Which biaxial strain in the (001) plane gives Si7Ge3 (Imm2) a mean nearest-neighbour distance of 2.3646 Å, within 0.0010 Å? Runs with PET-MAD-S 1.6 in UPET 0.3.1 settle it. Runs are possible only at the following settings: -1.6, -0.8, 0, +0.8 and +1.6 %.

A run at 0 % yields 2.3722 Å.

The value so far is too high. Since stretching a crystal usually moves its atoms apart, the next setting is -1.6 %. It gives 2.3580 Å.

A straight line through the two latest runs points to about -0.86 %. The run at -0.8 %, closest to it, gives 2.3651 Å.

Close enough to the target. Search finished after three runs.

The table below lists all runs in the order they were made.

```
strain (%)  mean nearest-neighbour distance (Å)
0                                        2.3722
-1.6                                     2.3580
-0.8                                     2.3651
```